The density of K2PtCl6 (Fm-3m) should come to 3.544 g/cm³, give or take 0.005 g/cm³. We vary the biaxial strain in the (001) plane and compute the density with PET-OMat-S+D3(BJ) in UPET 0.3.1. The search is limited to -2.25, -1.5, -0.75 and 0 %. Runs at other settings are not possible.

We start at 0 %. The result is 3.514 g/cm³. The current value is too low, and stretching a crystal usually lowers its density. We therefore try −1.5 % and get 3.572 g/cm³. A straight line through the last two points gives about −0.78 %. The nearest available setting is −0.75 %. It yields 3.542 g/cm³. The value is close enough. The search ends after three runs.